The aim is to find the strain along [0001] under uniaxial stress at which Ge3Sn (P6_3mc) has a density of 5.31 g/cm³, within 0.01 g/cm³. The density is calculated with GFN1-xTB in tblite. Runs are possible only at the following settings: -3, -1.5, 0, +1.5 and +3 %.

The search starts at 0 %, which gives 5.34 g/cm³.

+1.5 % is chosen next because the value so far is too high and stretching a crystal usually lowers its density. It gives 5.31 g/cm³.

The value is within the tolerance. The search ends.